Using GPAW 26.7.0 with MS2, the workflow calculates the band gap of 12 crystals that contain silicon one by one until it finds a value of 3.717 eV, within 0.200 eV. These calculations start from structures relaxed in a preceding step with PBEsol. Already known for every candidate, the mean atomic mass is given in the following table.

| candidate | structure | mean atomic mass (u) |
|---|---|---|
| SiGe | P3m1 | 50.36 |
| SiGe2Sn | P-4m2 | 73.01 |
| W2MoSi6 | C222 | 70.24 |
| PtIrSi2 | Pmn2_1 | 110.87 |
| NiMoSi | half-Heusler | 60.91 |
| ZnSiN2 | Pna2_1 | 30.37 |
| Li2NiSiO4 | Fmm2 | 20.58 |
| SiSe2 | P3_121 | 62.01 |
| MoSiGe | P4/mmm | 65.55 |
| ZrSiO4 | I4_1/amd | 30.55 |
| MgSiN2 | I-42d | 20.10 |
| Si2Sn | I4/mmm | 58.29 |

Among crystals that contain silicon, earlier results show that those with a higher mean atomic mass mostly have a smaller band gap. This guides the choice of the next candidate.

Starting the search, SiGe is calculated first and gives 0.724 eV. This is too low, so the next candidate should have a lower mean atomic mass. The choice is Li2NiSiO4, whose mean atomic mass is 20.58 u, and it gives 1.863 eV. The result falls short of the target, so the search moves to MgSiN2, whose mean atomic mass of 20.10 u is lower. It gives 3.792 eV. This crystal satisfies the target within the tolerance, which ends the search after three runs.